Goal for CsPb2Cl5 (I4/mcm): find the pressure that gives a band gap of 3.68 eV, to within 0.01 eV. Runs are done in Quantum ESPRESSO 7.5 at the PBEsol level. Calculations are limited to 0, 1, 2 and 3 GPa.

Beginning with 0 GPa, the value comes out at 3.73 eV. Too high on the first run, which already used an extreme setting. The remaining choices all lie on one side. Trying 1 GPa: 3.69 eV. This meets the target of 3.68 eV. Search ends.